# Finding the pressure that gives Mg2Zn5O7 (R3m) a chosen volume per atom

The question is this. At what pressure does the volume per atom of Mg2Zn5O7 (R3m) reach 11.528 Å³, within 0.050 Å³? We answer it with PBEsol calculations in VASP. Bear in mind that the runs are limited to 0, 4, 8, 12 and 16 GPa.

To begin, we take 0 GPa. This yields 11.861 Å³.

The result so far is too high. Physics gives a guide here: pressure lowers the volume per atom. Following it, we choose 4 GPa and obtain 11.542 Å³. The target is met at 4 GPa, with 11.542 Å³. In total we needed two runs.